## Searching crystals of space group R-3m for a chosen Debye temperature

So here's the problem: of 10 crystals of space group R-3m, which one has a Debye temperature of 289 K, to within 10 K? We'll compute the Debye temperature one candidate at a time, with MACE-MPA-0 in MACE. We start with the mean atomic mass, which is known for all of them.

```
candidate,mean atomic mass (u)
Na3LiNb4N8,35.0
Al4NiRu,44.6
Al4Ga3Tl,65.2
ZnSnSe2,85.5
HfSn3Te8,129.6
FeNiSi4,37.8
Al4NiRhMo2,57.7
MgPbS2,73.9
CrMoN2,44.0
SrMgTe2,91.8
```

Among crystals of space group R-3m, a higher mean atomic mass has mostly gone with a lower Debye temperature in earlier results, so we can use the mean atomic mass as a guide.

1. The first candidate is CrMoN2, which gives 534 K.
2. We're over the target, so the next candidate should have a higher mean atomic mass. ZnSnSe2 has 85.5 u, and it comes out at 197 K.
3. Fitting a straight line through the last two results gives a mean atomic mass near 74.2 u. We pick MgPbS2, at 73.9 u, the nearest one left, and get 283 K.

This is close enough to the target of 289 K, so the search can stop with this crystal.